The target is a formation energy of -1.27 eV/atom, within 0.09 eV/atom, among 13 crystals that contain boron. Calculations with rVV10 in the unnamed code were done for one candidate at a time. Earlier calculations give the mean nearest-neighbour distance for every candidate, as shown in the following table.

```
candidate  structure  mean nearest-neighbour distance (Å)
InB2PN2         Amm2                                1.621
BN          wurtzite                                1.573
B3PN2           Cmcm                                1.544
B2SbN          P-6m2                                1.945
AlB2N3          Amm2                                1.500
ScBN2          P-3m1                                1.857
GaBP2          P-6m2                                2.099
Al2B2AsN3       Pmm2                                1.698
B3SbN4         P-6m2                                1.740
GaB2PN2           Cm                                1.613
AlB5P2N4        P3m1                                1.684
InB5N6         P-6m2                                1.645
BN              Fmm2                                1.452
```

Earlier results for crystals that contain boron show that those with a larger mean nearest-neighbour distance mostly have a higher formation energy, and this was used to guide the choice of candidates.

The calculation for ScBN2, the first candidate, gives -0.17 eV/atom.

Since the result is too high, I moved to InB2PN2, whose mean nearest-neighbour distance is smaller at 1.621 Å, and this gives 0.01 eV/atom.

InB2PN2 gives a result further from the target, which goes against the rule of thumb and shows that the mean nearest-neighbour distance is not all that counts. The search continues below. Since the result is too high, I moved to BN (Fmm2), whose mean nearest-neighbour distance is smaller at 1.452 Å, and this gives -1.32 eV/atom.

This is close enough to -1.27 eV/atom to meet the tolerance, so this crystal is the one that was wanted.